Searching crystals of two elements for a chosen bulk modulus

The aim is to find, among 13 crystals of two elements, a crystal with a bulk modulus of 248 GPa, allowing 9 GPa. Calculations with r2SCAN in the unnamed plane-wave code are done for one candidate after another. Earlier calculations provide the volume per atom for all of the candidates, summarised in the table that follows.

| candidate | structure | volume per atom (Å³) |
|---|---|---|
| ZnF2 | rutile | 11.53 |
| VN | rock salt | 8.63 |
| YCu | CsCl type | 20.76 |
| PbF2 | fluorite | 17.30 |
| Li2S | antifluorite | 15.35 |
| MgO | P6_3mc | 11.86 |
| HfO2 | P4_2/mnm | 12.57 |
| GeO2 | rutile | 9.32 |
| Li2O | antifluorite | 7.97 |
| InN | wurtzite | 15.59 |
| RbAu | CsCl type | 34.41 |
| TiSi | Cmmm | 14.38 |
| K2S | antifluorite | 33.96 |

For crystals of two elements, earlier results indicate that the bulk modulus is mostly lower where the volume per atom is larger. This relation helps in choosing which candidate to try.

Starting with RbAu, we obtain a bulk modulus of 16 GPa. Since the value is too low, we move to a crystal with a smaller volume per atom, namely HfO2 at 12.57 Å³. Its result is 224 GPa. From a linear estimate based on the last two results, the target should lie at a volume per atom near 10.05 Å³. The nearest remaining candidate, GeO2 at 9.32 Å³, gives 244 GPa. With GeO2 at 244 GPa, the target is met.